At which share of Te replaced by Se does the density of CdTe (zinc blende) come to 5.749 g/cm³, within 0.010 g/cm³? Calculations with PBEsol in VASP answer this. Only the settings 0, 25, 50, 75 and 100 % can be used for the calculations.

The first run, at 0 %, gives 5.825 g/cm³.
The starting setting sat at the edge of what is available, and the value it produced is too high. That leaves only settings on one side. Running 50 % next gives 5.752 g/cm³.
That result is close enough to 5.749 g/cm³, and the search stops.